For MoS2 (P6_3/mmc), I searched for the share of Mo replaced by Nb that gives a Poisson's ratio of 0.28 within 0.01, using rVV10 in the unnamed plane-wave code. The setting can only take the values 0, 25, 50 and 100 %.

First run, at 100 %: 0.33. Too high at the extreme setting means the remaining settings are all on one side. The next run uses 25 % and returns 0.26. A straight line through the last two runs hits the target at about 46 %. The nearest available setting is 50 %, which gives 0.28. That is close enough to 0.28 to be within the tolerance, so no further runs are needed.